Search over the biaxial strain in the (0001) plane for a desired density of ZrHfSe2S2 (P3m1)

For ZrHfSe2S2 (P3m1), the aim is a density of 5.742 g/cm³ within 0.010 g/cm³. The biaxial strain in the (0001) plane is varied, and each setting is calculated with PET-MAD-S 1.6+D3(BJ) in UPET. We were able to run the calculations at -1.2, 0, +1.2 and +2.4 %, and at no other settings.

Starting at 0 %, we obtain 5.713 g/cm³. Because stretching a crystal usually lowers its density, a result that is too low tells us which side of the range to try next. We therefore choose −1.2 % and obtain 5.782 g/cm³. Since the settings −1.2 % and 0 % are neighbours and their results bracket the target of 5.742 g/cm³ without either falling within the tolerance, no available setting satisfies the requirement. The closest is 0 %, which gives 5.713 g/cm³. A straight-line estimate puts the target at about −0.5 %.